Screening crystals of two elements for a given effective electron mass

Using PBE+rVV10L in VASP, we calculate the effective electron mass of 10 crystals of two elements one by one until a value of 0.805 mₑ, within 0.030 mₑ, is found.

The following table lists the band gap of the candidates, taken from earlier calculations.

| candidate | structure | band gap (eV) |
|---|---|---|
| HfO2 | fluorite | 3.8 |
| TiO2 | fluorite | 1.1 |
| CaTe | rock salt | 1.5 |
| ZrO2 | fluorite | 3.3 |
| BaTe | rock salt | 1.5 |
| PbTe | rock salt | 0.7 |
| CaSe | rock salt | 2.0 |
| SnS2 | CdI2 type | 1.4 |
| InP | wurtzite | 0.5 |
| SrTe | rock salt | 1.7 |

Earlier results for crystals of two elements link a larger band gap to a larger effective electron mass in most cases, and the candidates are chosen accordingly.

The first candidate is PbTe, with a calculated effective electron mass of 0.130 mₑ. To raise the result, we select ZrO2, with a larger band gap of 3.3 eV. Its value is 0.807 mₑ. This matches the target of 0.805 mₑ, so the search ends with this crystal.